At what strain along [0001] under uniaxial stress does NaTi2BiO6 (R3) reach a minimum direct gap of 4.221 eV, to within 0.010 eV? Calculations with HSE06 in the unnamed plane-wave code can settle this. Before these calculations, the structures had been relaxed with a different method, r2SCAN. Only the following settings are available for the runs: -0.8, 0, +0.8 and +1.6 %.

Starting at 0 %, the run gives 4.139 eV. Too low, but a single run doesn't show the trend. A second run at -0.8 % gives 4.076 eV. Drawing a straight line through the last two points puts the target near +1.04 %. The closest setting I can use is +0.8 %, and it gives 4.199 eV. The direction was right, but the change was too small. Going further, to +1.6 %, gives 4.252 eV. So the search finishes without a setting that works. The target 4.221 eV lies between the values for the adjacent settings +0.8 % and +1.6 %, and neither is within tolerance. +0.8 % is the nearer of the two at 4.199 eV. Drawing a straight line between them gives an estimate of about +1.13 %.

To keep things easy to follow, all runs are collected below in the order they were done.

| strain (%) | minimum direct gap (eV) |
|---|---|
| 0 | 4.139 |
| -0.8 | 4.076 |
| 0.8 | 4.199 |
| 1.6 | 4.252 |